Reaching a target strain normal to the plane in BaPt5 (P6/mmm) by adjusting the biaxial strain in the (0001) plane

Which biaxial strain in the (0001) plane gives BaPt5 (P6/mmm) a strain normal to the plane of 0.8 %, within 0.1 %? Calculations with r2SCAN, carried out in VASP 6.6.1, settle this. The accessible settings are limited to -1.5, -0.75, +0.75 and +1.5 %.

A first run at −0.75 % gives 0.6 %.

So far the value is too low. The relevant fact is that a crystal that is stretched in a plane usually gets thinner across it. Accordingly, −1.5 % is tried next. Its result is 1.2 %. The neighbouring settings −1.5 % and −0.75 % bracket the target of 0.8 %. Neither result lies within the tolerance. The closer of the two is −0.75 %, with 0.6 %. A straight line between the two results reaches the target at about −1.00 %.